Screening crystals that contain indium for a target formation energy

The task was to identify which of 12 crystals that contain indium has a formation energy of −1.0447 eV/atom within 0.0500 eV/atom. The formation energy was computed successively for individual candidates with PET-MAD-S 1.6+D3(BJ) in UPET 0.3.1. As a starting point, the table below lists the mean nearest-neighbour distance of each candidate as obtained in earlier calculations.

| candidate | mean nearest-neighbour distance (Å) |
|---|---|
| YAlInN3 (P3m1) | 2.2280 |
| Ga2InP3 (Cm) | 2.3780 |
| Sc2In2As3F3 (C2) | 2.3048 |
| GaIn3Se4 (Pm) | 2.5704 |
| Ga3InSb4 (P-43m) | 2.6745 |
| InS (Pnnm) | 2.5174 |
| Ga2InN3 (Cm) | 1.9689 |
| Al3GaIn4Sb8 (I-4m2) | 2.7038 |
| Sc4AlGaIn2N8 (Cm) | 2.1691 |
| In4TeSe2S (R3m) | 2.6655 |
| Al5InP6 (C222) | 2.3746 |
| GaIn2Se3 (P1) | 2.5163 |

Among crystals that contain indium, a larger mean nearest-neighbour distance has mostly been found together with a higher formation energy in earlier results, and the selection of candidates was guided accordingly. The calculation for In4TeSe2S, taken first, gives −0.6169 eV/atom. As the result exceeds the target, we turned to a crystal with a smaller mean nearest-neighbour distance, namely GaIn2Se3 (2.5163 Å), which yields −0.6708 eV/atom. With the value above the target, the search moved to Al5InP6, a crystal with a smaller mean nearest-neighbour distance (2.3746 Å), which gives −0.6498 eV/atom. Contrary to the rule of thumb, the result for Al5InP6 moved away from the target, indicating that the mean nearest-neighbour distance is not the only factor. To lower the result, we selected a crystal with a smaller mean nearest-neighbour distance: Sc4AlGaIn2N8, at 2.1691 Å. Its calculation yields −1.3360 eV/atom. Linear estimation from the two most recent results points to a mean nearest-neighbour distance of about 2.2563 Å. Among the remaining crystals, YAlInN3, with 2.2280 Å, is closest and gave −1.0503 eV/atom. With −1.0503 eV/atom, YAlInN3 meets the target of −1.0447 eV/atom after five runs.